At which biaxial strain in the (0001) plane does Rb2PdC2 (P-3m1) attain a minimum direct gap of 1.58 eV, to within 0.01 eV? This was determined from PBE calculations performed with VASP. Calculations are available only at the following settings: -1.5, -0.75, 0, +0.75 and +1.5 %.

The first setting, -0.75 %, gives a value of 1.55 eV. This lies below the target. A second run at 0 %, needed to determine the direction of change, yields 1.53 eV. The straight line through the last two points meets the target at roughly -1.88 %. We therefore ran -1.5 %, the nearest available setting, and obtained 1.58 eV. The tolerance is thus satisfied, and the search terminates after three runs.